**Which of the crystals of space group Imma that contain oxygen has the required Debye temperature**

Which of 12 crystals of space group Imma that contain oxygen has a Debye temperature of 429.0 K, within 10.0 K? We calculated the Debye temperature for one candidate at a time with SevenNet-0 in SevenNet.

The table lists the known mean atomic mass of every candidate.

| candidate | mean atomic mass (u) |
|---|---|
| CaTa2SnO7 | 58 |
| BaZrTi2O7 | 40 |
| Ba2ZrHfSO5 | 66 |
| BaPbO3 | 79 |
| SrPbO3 | 69 |
| Sn2BiSbO7 | 62 |
| ScAlO3 | 24 |
| YAlO3 | 33 |
| ScZnGaO4 | 35 |
| MgZnSnO4 | 39 |
| MgZnGeO4 | 32 |
| LaLuO3 | 72 |

The choice is guided by earlier results for crystals of space group Imma that contain oxygen: in these, a higher mean atomic mass usually comes with a lower Debye temperature. The search starts with LaLuO3, giving 375.2 K. Since the value falls short, we chose Ba2ZrHfSO5, with a lower mean atomic mass of 66 u, and obtained 434.3 K. This crystal matches the target of 429.0 K, and the search stops.